Selecting from films that contain tellurium by ionisation energy

This section identifies which of 9 films that contain tellurium has an ionisation energy of 5.54 eV, within 0.03 eV. We calculated candidates one by one with PBEsol in GPAW 26.7.0. Earlier calculations give the band gap of every candidate. These values are listed below.

| candidate | crystal structure | film | band gap (eV) |
|---|---|---|---|
| Zn5Te4Se(100) | I-4 | 4.7 Å | 1.95 |
| Mg4TeS3(11-20) | P3m1 | 10.4 Å | 2.30 |
| Zn3Te2Se(11-20) | P3m1 | 6.3 Å | 1.60 |
| PdTe2(001) | Pa-3 | 6.6 Å | 0.19 |
| Al2TeC(11-20) | R3m | 7.2 Å | 0.78 |
| Zn2TeO(10-10) | – | 7 Å, O at the surface | 1.07 |
| Bi2TeO2(101) | I4/mmm | 11.4 Å | 0.58 |
| ZnHg2Te2Se(100) | Imm2 | 8.8 Å | 0.73 |
| Na2CdSnTe4(100) | I-42m | 4.1 Å | 1.33 |

We guided the choice by a trend seen in earlier results for films that contain tellurium. Those with a larger band gap mostly show a higher ionisation energy.

For ZnHg2Te2Se(100), the first candidate, the ionisation energy is 5.06 eV. The result falls short of the target. Zn3Te2Se(11-20), with its larger band gap of 1.60 eV, gives 5.36 eV. A straight line through the last two results points to a band gap near 2.12 eV. The nearest candidate left is Zn5Te4Se(100) (1.95 eV), and it gives 5.54 eV. This crystal meets the target of 5.54 eV, and the search ends.